### Finding the strain along [010] under uniaxial stress that gives ZrHf3SeS7 (Cm) a chosen volume per atom

Here we search for one setting. What strain along [010] under uniaxial stress brings the volume per atom of ZrHf3SeS7 (Cm) to 22.02 Å³? We accept any result within 0.03 Å³. The runs use VASP with PBE+D3(BJ). The available settings are -2.4, -1.2, 0, +1.2 and +2.4 %. No values in between can be computed here.

The first run is at -1.2 %. It gives 21.77 Å³. We are too low at the moment. Recall that stretching a crystal usually gives it more volume. This points us to 0 %, which gives 21.94 Å³. We moved toward the target but stopped short. The next run is at +1.2 %, further on. The result is 22.11 Å³. So the available settings are not fine enough. The target of 22.02 Å³ falls between the results for 0 % and +1.2 %, two neighbours, and both miss. The closer result is for 0 %: 21.94 Å³. A linear estimate places the target at about +0.6 %.

Here is the full list of runs. The order is the order of calculation.

```
strain (%)  volume per atom (Å³)
-1.2                       21.77
0                          21.94
1.2                        22.11
```